Selecting from crystals of space group R3m that contain selenium by maximum zone-centre phonon frequency without LO shift

Among 10 crystals of space group R3m that contain selenium, we look for a maximum zone-centre phonon frequency without LO shift of 180 cm⁻¹, within 8 cm⁻¹. The maximum zone-centre phonon frequency without LO shift of each candidate is calculated in turn, with SevenNet-l3i5 in SevenNet 0.13.0. For every candidate we already know the mean atomic mass, as the following table shows.

```
candidate,mean atomic mass (u)
MgCd3Se3S,78.8
Hg5Te3Se2,154.4
AlTlSeS,85.6
AlCdSbSe,85.0
Mo4SeS7,57.3
V4SeS7,42.3
GaHgSbSe,117.8
CuSbSe2,85.8
TiZnSeC,51.1
Mg3Zn2Se2S3,45.8
```

We can use what is known about crystals of space group R3m that contain selenium. In earlier results, those with a higher mean atomic mass mostly had a lower maximum zone-centre phonon frequency without LO shift, and we choose the next candidate accordingly. We start with MgCd3Se3S. Its maximum zone-centre phonon frequency without LO shift is 280 cm⁻¹. Too high. We therefore choose AlTlSeS, with a higher mean atomic mass of 85.6 u, and obtain 321 cm⁻¹. The result for AlTlSeS moved away from the target, against the rule of thumb. So mean atomic mass is not all that counts, and we carry on with the search. To bring the result down, we pick a crystal with a higher mean atomic mass, namely CuSbSe2 at 85.8 u. The calculation gives 181 cm⁻¹. This crystal is the one we were looking for, since its result lies within the tolerance of the target.